The question is which biaxial strain in the (0001) plane brings the volume per atom of Sr6GaN5 (P6_3/mcm) to 20.81 Å³, within 0.05 Å³. Each run uses PBEsol in VASP. The search is limited to runs at 0, +1, +2 and +3 %.

At 0 %, the result is 20.47 Å³. Because stretching a crystal usually gives it more volume, a value that is too low points to +2 %. That setting gives 21.12 Å³.

On a straight line through the last two points, the target lies at about +1.0 %. A run at the nearest setting, +1 %, gives 20.79 Å³. That meets the target of 20.81 Å³ within tolerance. The search stops here, after three runs.